For B3Sb2As (Imm2), we seek the biaxial strain in the (001) plane giving a strain normal to the plane of -1.595 %, with a tolerance of 0.200 %, from MACE-MPA-0 calculations carried out in MACE 0.3.16. Calculations are available only at -1.5, -0.75, +0.75 and +1.5 %.

Starting at +0.75 %, we obtain -0.833 %. It is known that a crystal that is stretched in a plane usually gets thinner across it. As the result was too high, the search moved to +1.5 % and obtained -1.644 %. This result lies within the tolerance, which ends the search after two runs. An interpolation between the runs puts the setting for exactly -1.595 % at about +1.455 %.